Among 11 crystals of four elements, which reaches a mean nearest-neighbour distance of 1.9797 Å to within 0.0300 Å? Calculations with CP2K at the revPBE+D3(BJ) level, one crystal at a time, decide it. Each candidate with its known mean atomic mass:

```
candidate    structure  mean atomic mass (u)
Cs2Li2BrCl3      P-4m2                 58.24
BiSb3Te5Se         R3m                129.12
Cs2Li2Br3Cl       P4mm                 69.36
SrSbSe2F        P4/nmm                 77.26
AlGa2InSe6          R3                 75.51
GaB3SbN3          Pmm2                 33.24
AlGaIn2O6           R3                 42.23
Cd4Te2SeS           Pm                101.98
Ca4SbPO           I4mm                 47.01
AlGa2InS6           R3                 47.36
AlGa2InO6           R3                 37.72
```

For crystals of four elements, earlier results mostly pair a higher mean atomic mass with a larger mean nearest-neighbour distance, and this guides the search. We start with SrSbSe2F, which gives 2.6099 Å. Since the value is too high, we pick GaB3SbN3 with its lower mean atomic mass (33.24 u) and obtain 1.5939 Å. From a straight line through the last two points, the mean atomic mass should be near 49.96 u. We choose AlGa2InS6, with 47.36 u, and obtain 2.3835 Å. A straight line through the last two results puts the target at a mean atomic mass of about 40.14 u. Closest among those left is AlGaIn2O6 (42.23 u), which gives 1.9673 Å. The target, 1.9797 Å, is met within tolerance, so the search ends with this crystal after four runs.